# Searching crystals of three elements for a target maximum zone-centre phonon frequency without LO shift

Using rVV10 in VASP, we calculate the maximum zone-centre phonon frequency without LO shift of 14 crystals of three elements one by one until we find a value within 80.0 cm⁻¹ of 2203.3 cm⁻¹.

For each candidate we already have the volume per atom from previous calculations, as listed here:

| candidate | structure | volume per atom (Å³) |
|---|---|---|
| GeSnS2 | Pmn2_1 | 24.03 |
| Tl4BiSb3 | I4/mmm | 31.77 |
| Si2GeSn | R3m | 25.60 |
| Al2Cd2Se5 | P-3m1 | 25.60 |
| Ga4BiSb3 | I4mm | 27.43 |
| Ti3Te5Se | R3 | 27.28 |
| PdSeS | P2_1/c | 21.30 |
| CdZnS2 | P-6m2 | 25.48 |
| HfGeN2 | R-3m | 13.23 |
| GeSnN2 | R-3m | 13.65 |
| H3CCl | P2_1/c | 11.87 |
| CrSBr | Pmmn | 22.53 |
| CdSnSe2 | P4/mmm | 26.34 |
| C8NCl4 | P-1 | 15.48 |

Among crystals of three elements, a larger volume per atom has mostly gone with a lower maximum zone-centre phonon frequency without LO shift in earlier results, and this guides which candidate to try next.

First up is PdSeS, with a calculated maximum zone-centre phonon frequency without LO shift of 399.6 cm⁻¹. That is below the target, so the next candidate should have a smaller volume per atom: H3CCl, whose volume per atom is 11.87 Å³. It gives 3107.1 cm⁻¹. The last two results, joined by a straight line, indicate a volume per atom of about 15.02 Å³. The next candidate is therefore C8NCl4, whose volume per atom of 15.48 Å³ is closest, and the calculation gives 2215.4 cm⁻¹. This crystal falls within the tolerance of the target, so the search ends with it.